Target: an effective hole mass of 0.345 mₑ, tolerance 0.060 mₑ, among 12 crystals that contain phosphorus. The calculations use r2SCAN in VASP and treat one candidate at a time. The table lists the band gap of every candidate, taken from earlier calculations.

```json
[
  {"candidate": "Ga2BP3 (P3m1)", "band gap (eV)": 1.14},
  {"candidate": "NaCaP (P-62m)", "band gap (eV)": 1.75},
  {"candidate": "ScPS4 (I-4)", "band gap (eV)": 1.89},
  {"candidate": "ScCdPS (R3m)", "band gap (eV)": 2.29},
  {"candidate": "ZnSnAsP (I2_12_12_1)", "band gap (eV)": 0.76},
  {"candidate": "SrPH (R3m)", "band gap (eV)": 1.13},
  {"candidate": "GaBPN (P3m1)", "band gap (eV)": 0.75},
  {"candidate": "Sc2BeP2S (P-6m2)", "band gap (eV)": 0.73},
  {"candidate": "B4PN3 (P-43m)", "band gap (eV)": 2.14},
  {"candidate": "Al2Ga4SbAs3P2 (Cm)", "band gap (eV)": 0.83},
  {"candidate": "AlIn5As2P4 (Pmm2)", "band gap (eV)": 1.00},
  {"candidate": "Li14P2N6O3 (P-3)", "band gap (eV)": 4.52}
]
```

For crystals that contain phosphorus, earlier results link a larger band gap to a larger effective hole mass in most cases. The search uses this to pick candidates.

For Al2Ga4SbAs3P2, the first candidate, the calculation gives 0.237 mₑ. The value is too low. Next comes AlIn5As2P4, with a larger band gap of 1.00 eV, and it gives 0.187 mₑ. For AlIn5As2P4, the value moves the wrong way. The band gap alone does not settle the outcome. Since the value is too low, we choose SrPH, whose band gap is larger at 1.13 eV. Its result is 0.352 mₑ. This crystal meets the target of 0.345 mₑ. The search ends after three runs.